This entry records a search for the strain along [0001] under uniaxial stress at which GaN (wurtzite) attains a transverse strain of -0.138 % to within 0.030 %, using PET-OMat-S in UPET. Calculations for this entry are available only at -2, -1, +1 and +2 %.

Starting at +2 %, the calculation gives -0.303 %. The value so far is too low, and since a crystal that is stretched in one direction usually shrinks across it, the next setting to try is -1 %, which gives 0.162 %. A linear estimate from the last two results puts the target near +0.9 %, so the next run is at +1 %, the closest setting available, and gives -0.156 %. This result lies within the tolerance, and the search ends.

For reference, every run mentioned so far appears below, in the sequence in which it was performed.

| strain (%) | transverse strain (%) |
|---|---|
| 2 | -0.303 |
| -1 | 0.162 |
| 1 | -0.156 |